**Identifying a crystal with a required effective electron mass among crystals that contain bromine**

This section describes a search among 8 crystals that contain bromine for an effective electron mass of 0.33 mₑ (tolerance 0.01 mₑ). Candidates were calculated sequentially with LDA in GPAW. Prior to these calculations, the geometries were optimised with r2SCAN.

The table below gives the band gap of each candidate, taken from earlier calculations.

| candidate | structure | band gap (eV) |
|---|---|---|
| Cs2SnBr4Cl2 | I4/mmm | 1.38 |
| CsRbCd2Br6 | Fm-3m | 0.50 |
| CsCdBr3 | cubic perovskite | 0.48 |
| RbCdBr3 | cubic perovskite | 0.51 |
| In4BrCl3 | Cm | 1.13 |
| In4Br3Cl | Cm | 1.05 |
| Li2IBr | P4/mmm | 4.13 |
| PbBrCl | P4/nmm | 2.31 |

For crystals that contain bromine, earlier calculations indicate that the effective electron mass is mostly larger where the band gap is larger. This relation informed the order in which candidates were examined. Starting with In4Br3Cl, the calculated effective electron mass is 0.23 mₑ. Being below the target, this result points to a larger band gap. PbBrCl, with 2.31 eV, was therefore calculated next and gives 0.45 mₑ. A straight line through the last two results puts the target at a band gap of about 1.62 eV. Of the remaining candidates, Cs2SnBr4Cl2 comes closest (1.38 eV), and it gives 0.42 mₑ. As the result exceeds the target, we turned to In4BrCl3, whose band gap is smaller (1.13 eV). The calculated value is 0.26 mₑ. After four runs, the search was stopped without a match. On the basis of the results obtained and the rule used to guide the search, the crystal sought should have a band gap between 1.13 eV and 1.38 eV, but none of the untried candidates falls within this range. The closest value found was that of In4BrCl3, at 0.26 mₑ.